Which thickness of a film with (001) faces yields the wanted density of states near the Fermi level for MoGe2 (I4/mmm)

Runs with PBEsol in Quantum ESPRESSO search for the thickness of a film with (001) faces that brings the density of states near the Fermi level of MoGe2 (I4/mmm) to 0.52 states/eV per atom, within 0.04 states/eV per atom. At 4.1, 8.2, 12.3 and 16.4 Å a run is possible, and at no other setting.

At 12.3 Å, the first result is 0.64 states/eV per atom. Too high so far. With a single point the direction is unknown, so 16.4 Å is tried next, giving 0.52 states/eV per atom. That is within the tolerance of the target, so the search ends.